I wanted to know at which strain along [010] under uniaxial stress the density of NiPtSi2 (Pmc2_1) reaches 9.414 g/cm³, within 0.005 g/cm³. I answered this with calculations using PBE in SIESTA. I can only run the calculation at the following settings: -3.6, -2.4, -1.2 and 0 %.

At 0 %, the first run gives 9.308 g/cm³.

So far the value is too low. Since stretching a crystal usually lowers its density, I moved to -1.2 %, which gives 9.341 g/cm³.

A straight line through the last two runs reaches the target at about -3.9 %. The nearest setting available is -3.6 %, which gives 9.415 g/cm³.

That result lies close enough to the target of 9.414 g/cm³, and the search stops after three runs.